The aim here is to find the pressure at which the density of P (Cmce) comes to 3.14 g/cm³, within 0.01 g/cm³. Each step is an LDA calculation run in SIESTA 5.4.2. Calculations are available only at 0, 0.5, 1 and 2 GPa, so the answer has to be one of these settings.

A first calculation at 0 GPa yields 2.97 g/cm³. 0.5 GPa is the next choice: the value is too low, and pressure raises the density. It yields 3.02 g/cm³. Fitting a straight line to the last two runs puts the target at about 1.70 GPa. We take 2 GPa, as close as we can get, and find 3.15 g/cm³. That is close enough to 3.14 g/cm³, and the search stops after three runs.